### Locating a crystal of a given band gap among crystals that contain sulfur

The study searches 12 crystals that contain sulfur for one with a band gap of 2.76 eV, within 0.10 eV. We compute the band gap for one candidate after another, using PBEsol in VASP. The known mean atomic mass of all candidates appears in the table below.

| candidate | structure | mean atomic mass (u) |
|---|---|---|
| ZnCd2HgS4 | P1 | 77.4 |
| Pb4SeS3 | R-3m | 125.5 |
| CaWS4 | I4_1/a | 58.7 |
| Ba3Sr3Sn2S2 | P-4m2 | 97.6 |
| TiSn3Te4S4 | R3m | 86.9 |
| CsInS3 | P2_1/c | 68.8 |
| Ca4SO3 | Pm-3m | 30.0 |
| Fe2PbS3 | Cmcm | 69.2 |
| Na3AsS4 | P-43m | 34.0 |
| InS | rock salt | 73.4 |
| ZnCd3S4 | Amm2 | 66.4 |
| Al2Hg3S6 | R3 | 77.1 |

Among crystals that contain sulfur, a higher mean atomic mass mostly goes with a smaller band gap, according to earlier results. The search uses this to pick the next candidate. We begin with CsInS3, which gives 2.02 eV. The result falls short of the target. We therefore pick CaWS4, whose mean atomic mass is lower at 58.7 u, and obtain 0.80 eV. Against expectation from the mean atomic mass, the value for CaWS4 lies further from the target. We carry on with the search. Since the value lies below the target, we choose a lower mean atomic mass and calculate Ca4SO3 (30.0 u), which gives 2.75 eV. The calculation on Ca4SO3 gives 2.75 eV, which meets the target of 2.76 eV. The search ends after three runs.